You want to know which of 16 crystals that contain cobalt comes to a density of 6.63 g/cm³, give or take 0.30 g/cm³. I work through them one at a time with PBE in the unnamed plane-wave code. For each candidate, the mean atomic mass is already known. The table gives it.

| candidate | mean atomic mass (u) |
|---|---|
| FeCo3 (Cu3Au type) | 58 |
| CoPt (P4/nmm) | 127 |
| Mn3Co3Sn2 (Amm2) | 72 |
| Nb3AlCo8 (R3m) | 65 |
| FeCoB2 (Pmma) | 34 |
| Cd4Co3 (C2/m) | 89 |
| Ti3Co2NiSiGe2 (Pm) | 55 |
| In4Co6AgPd (Pmm2) | 86 |
| ZrCo6Ge6 (P6/mmm) | 68 |
| CoAu (P4/mmm) | 128 |
| ZrCoP2 (P4/nmm) | 53 |
| FeCo (CsCl type) | 57 |
| MnCo2Si (Heusler) | 50 |
| Co2NiRuSi8 (P2/m) | 42 |
| Co4B3 (C2/c) | 38 |
| CdCo2O4 (Pmmn) | 42 |

I let earlier results for crystals that contain cobalt guide the choice. In those, the density is mostly higher where the mean atomic mass is higher.

First comes Nb3AlCo8. Its density is 8.62 g/cm³.

Since the result lies above the target, I pick Co2NiRuSi8, whose mean atomic mass is lower at 42 u. It gives 5.15 g/cm³.

From the last two results, a straight line gives about 52 u for the mean atomic mass. I take ZrCoP2 (53 u), the nearest candidate left, and get 6.11 g/cm³.

A linear estimate places the target at a mean atomic mass near 59 u. Among the remaining crystals, FeCo3 with 58 u is closest. It gives 8.67 g/cm³.

The value is too high. Next is Ti3Co2NiSiGe2, with a lower mean atomic mass of 55 u, and it gives 6.69 g/cm³.

This lies within the tolerance, so the search ends with this crystal after five runs.